We want the minimum direct gap of BAs (zinc blende) to be 3.132 eV, give or take 0.020 eV. The setting we change is the strain along [110] under uniaxial stress. Each run is a PBEsol calculation in GPAW. The calculations can be done at -2.25, -1.5, -0.75 and 0 %. No other settings are available.

Our first setting is 0 %. It gives 3.260 eV. Since the first setting was at the end of the list and gave a value that is too high, the remaining settings all lie on one side. We take −1.5 %. The result is 3.022 eV.

A straight line through the last two points meets the target at roughly −0.81 %. So we try −0.75 % next. The result is 3.143 eV. That falls within the tolerance. We are done after three runs.